We look for the strain along [010] under uniaxial stress at which the maximum zone-centre phonon frequency without LO shift of RuAs2 (Pnnm) reaches 300.29 cm⁻¹, within 0.70 cm⁻¹, using PBEsol in VASP. Any run has to use one of -1.5, -0.75, 0, +0.75 and +1.5 %.

We start at 0 % and obtain 305.72 cm⁻¹. That is too high, and one run does not show which way to go, so a second run follows at +1.5 %. It gives 299.10 cm⁻¹. Next comes +0.75 %, between 0 % and +1.5 %, where the target lies. It gives 302.37 cm⁻¹. Closest to 300.29 cm⁻¹ is +1.5 %, with 299.10 cm⁻¹, but it still lies outside the tolerance, as does its neighbour in the pair +0.75 % and +1.5 %. The target lies between their results. Drawing a straight line between them, it would be met at about +1.23 %.